My aim was to find the biaxial strain in the (11-20) plane for which the density of Zn (hcp) comes to 7.506 g/cm³ with an accuracy of 0.030 g/cm³. I did this with LDA in CP2K. Runs were possible only at 0, +1.5, +3 and +4.5 %, so I had to choose from these values.

For a starting point I chose 0 %. This gave 7.872 g/cm³. The value so far was too high. Since stretching a crystal usually lowers its density, I moved to +3 %, which gave 7.502 g/cm³. The result is within the tolerance, which ended the search after two runs. If I interpolate between the runs, exactly 7.506 g/cm³ would be reached at about +2.97 %.